Searching among crystals of three elements for a target band gap

The task is to find, among 10 crystals of three elements, a crystal whose band gap is 1.58 eV to within 0.09 eV. Candidates are computed one by one with HSEsol in the unnamed code. We take the structures as relaxed with r2SCAN+rVV10, a separate method from the one behind the tabulated values.

For each candidate the mean atomic mass is known in advance, as shown in the following table.

| candidate | structure | mean atomic mass (u) |
|---|---|---|
| CdSn5S6 | Pm | 74.86 |
| GeSb2S4 | R3m | 63.48 |
| CrClO | Pmmn | 34.48 |
| Sc2CCl2 | P-3m1 | 34.56 |
| Li2ReCl6 | R-3 | 45.87 |
| MgGe5O6 | Pmm2 | 40.29 |
| Ag2ReCl6 | R-3 | 68.29 |
| MgSn5O6 | Pmm2 | 59.49 |
| CrH2O2 | Cmc2_1 | 17.20 |
| GeSb2S4 | I-4m2 | 63.48 |

The choice is guided by what earlier results show for crystals of three elements, namely that a higher mean atomic mass mostly comes with a smaller band gap. We start with MgSn5O6, whose band gap comes out as 0.45 eV. Since this falls short, we choose a candidate with a lower mean atomic mass, namely MgGe5O6 (40.29 u). Its result is 1.20 eV. A linear estimate based on the last two results suggests a mean atomic mass of about 30.56 u. We therefore calculate CrClO, whose mean atomic mass of 34.48 u is the nearest remaining, and find 3.17 eV. The linear estimate from the last two results places the target near a mean atomic mass of 39.17 u. The closest remaining candidate is Sc2CCl2, at 34.56 u, which yields 1.60 eV. That matches 1.58 eV within the tolerance, so this crystal is the one sought, found after four runs.